## The biaxial strain in the (001) plane that gives NbW2Mo (P2/m) a chosen volume per atom

At which biaxial strain in the (001) plane does the volume per atom of NbW2Mo (P2/m) come to 15.7 Å³, within 0.1 Å³? Calculations with AM05 in VASP answer this. Only the settings -1, 0, +1 and +2 % are available for this search.

The first run, at 0 %, gives 15.9 Å³. The current value is too high. It is known that stretching a crystal usually gives it more volume. This points the search to -1 %, and the run there gives 15.7 Å³. This result is close enough to 15.7 Å³, and the search ends after two runs.